### Minimum direct gap among crystals of three elements

The aim is to identify, among 10 crystals of three elements, a crystal with a minimum direct gap within 0.200 eV of 2.588 eV. The minimum direct gap is obtained with r2SCAN0 in VASP 6.6.1 for a single candidate at a time. The crystal structures had previously been relaxed with HSE06, and these calculations were made on the relaxed structures.

The mean atomic mass is already known for each candidate and is listed below:

| candidate | structure | mean atomic mass (u) |
|---|---|---|
| AlCuO2 | R-3m | 30.63 |
| MgSiAs2 | I-42d | 50.56 |
| LiTaO3 | R3c | 47.18 |
| GaAgTe2 | I-42d | 108.20 |
| ScGa3N4 | P-43m | 38.77 |
| GaCuS2 | I-42d | 49.35 |
| TiSiO4 | F-43m | 23.32 |
| CdPb5S6 | C2/m | 111.73 |
| ScB3N4 | P-43m | 16.68 |
| InCuTe2 | I-42d | 108.39 |

The choice follows a trend seen in earlier results for crystals of three elements, in which a higher mean atomic mass mostly goes with a smaller minimum direct gap.

1. The first calculation concerns GaCuS2, and the result is 3.108 eV.
2. Being too high, this result points to a crystal with a higher mean atomic mass. The choice falls on MgSiAs2 (50.56 u), which yields 2.657 eV.

This crystal is the one sought, and the search concludes after two runs.